# Substitution energy among indium-doped crystals

Search among 12 indium-doped crystals for a substitution energy of 3.404 eV, within 0.100 eV. Each substitution energy is calculated separately, with r2SCAN in the unnamed code. From earlier calculations, the change in volume per atom is known for every candidate. It is listed below.

```
candidate  crystal structure                      defect  change in volume (%)
Co                       fcc  In-doped, cell of 27 atoms                  2.94
SiGeSn2                 P3m1  In-doped, cell of 32 atoms                 -0.26
LaYZn5Pd5               P3m1  In-doped, cell of 36 atoms                  1.31
TaSiC2                  P3m1  In-doped, cell of 48 atoms                  1.86
TiAg                  P4/nmm  In-doped, cell of 32 atoms                  0.76
Mg2Zn3S5                 R3m  In-doped, cell of 40 atoms                  1.40
BeAg2SiS4                I-4  In-doped, cell of 40 atoms                  2.10
ZnSiN2                 I-42d  In-doped, cell of 32 atoms                  2.86
BiVO4                 I4_1/a  In-doped, cell of 24 atoms                 -3.62
ZrZn2            cubic Laves  In-doped, cell of 24 atoms                  2.21
WSiGe                   C2/m  In-doped, cell of 36 atoms                  1.29
CrMo3N4                P-3m1  In-doped, cell of 32 atoms                  2.96
```

Earlier data on indium-doped crystals help here. Those with a larger change in volume per atom tend to have a higher substitution energy. So the change in volume per atom points to the next candidate.

1. First candidate: In-doped SiGeSn2, giving 0.006 eV.
2. Too low. Next comes a crystal with a larger change in volume per atom, In-doped CrMo3N4 (2.96 %). Result: 3.353 eV.

This crystal matches the target 3.404 eV. The search stops after two runs.